The question is which of 8 sheets that contain bismuth has an ionisation energy of 6.9 eV, within 0.1 eV. I calculated the ionisation energy for one candidate at a time, with HSE06+D3(BJ) in VASP. Before these calculations, the structures were relaxed with PBE+D3(BJ).

Earlier calculations give the band gap of each candidate. Here they are:

| candidate | form | band gap (eV) |
|---|---|---|
| Bi2Te3 | 3 layers | 0.8 |
| BiSbBr6 | single layer | 3.3 |
| Bi2Se2S | parallel, Se over Bi | 1.1 |
| Bi2S3 | single layer | 1.8 |
| Bi3SbTe6 | single layer | 1.3 |
| BiSbS3 | 2 layers | 1.1 |
| BiSb3Te6 | 2 layers | 0.7 |
| BiI3 | 2 layers | 3.1 |

I went by a trend seen in earlier results for sheets that contain bismuth. Those with a larger band gap mostly have a higher ionisation energy. Bi3SbTe6 came first. Its ionisation energy is 5.6 eV. This falls short. BiI3 has a larger band gap, 3.1 eV, so I tried it next. It gives 7.0 eV. So this is the crystal that meets 6.9 eV.